The task is to find a crystal among 10 films that contain silicon whose ionisation energy is 5.698 eV. A deviation of 0.200 eV is allowed. We calculate one candidate after another with HSE06 in VASP. The atomic positions and cells had already been relaxed with PBE.

The table below lists the band gap of each candidate from earlier calculations.

| candidate | crystal structure | film | band gap (eV) |
|---|---|---|---|
| Ru2SiGe(001) | P2_1 | 9.7 Å | 0.4 |
| SiSnC2(11-20) | P6_3mc | 8.4 Å | 1.1 |
| SiCO4(010) | – | 8 Å, O at the surface | 7.6 |
| BeSiN2(110) | I-42d | 7.2 Å | 3.6 |
| Si3Ge2Sn(100) | Imm2 | 8.1 Å, H-capped | 1.6 |
| Si3Se2O4(100) | – | 8 Å, Se at the surface | 4.6 |
| SiGe2(100) | Pmn2_1 | 8.0 Å, H-capped | 2.0 |
| SiGeO4(110) | C222_1 | 15.2 Å | 5.8 |
| HfSi2O6(001) | – | 8 Å, Hf at the surface | 2.1 |
| SiC(110) | zinc blende | 18.6 Å, H-capped | 2.5 |

Earlier results for films that contain silicon show a trend. Those with a larger band gap mostly have a higher ionisation energy. We use this to choose the next candidate.

We start with SiGe2(100). The result is 5.002 eV.

This is too low. So we pick a crystal with a larger band gap: SiC(110), with 2.5 eV. It gives 5.686 eV.

This is the crystal we were looking for. The search stops here.